# Screening crystals that contain antimony for a wanted volume per atom

Goal: find, among 10 crystals that contain antimony, a crystal whose volume per atom is 23.42 Å³ give or take 0.40 Å³. Method: r2SCAN+D4, code: VASP, one crystal per run.

The candidates and their known mean atomic mass are listed in the table below.

| candidate | structure | mean atomic mass (u) |
|---|---|---|
| AlSb | R-3m | 74.37 |
| Sb2S3 | R-3m | 67.94 |
| Sb2Te3 | R-3m | 125.26 |
| AlSbO4 | I-4 | 35.46 |
| Sb2Se3 | R-3m | 96.09 |
| Sb2TeSeS | Pm | 96.43 |
| SbBr3 | C2/m | 90.37 |
| KCdSb | P4/nmm | 91.09 |
| GaBSb2 | P-4m2 | 81.01 |
| Sb2TeS2 | R3m | 87.05 |

Earlier results for crystals that contain antimony show that those with a higher mean atomic mass mostly have a larger volume per atom. We use this to guide the choice among the candidates. For Sb2TeSeS, the first candidate, the volume per atom is 28.10 Å³. Too high. The next candidate is AlSb, with a lower mean atomic mass of 74.37 u, and it gives 23.40 Å³. That meets the target of 23.42 Å³ within the tolerance, and the search stops here.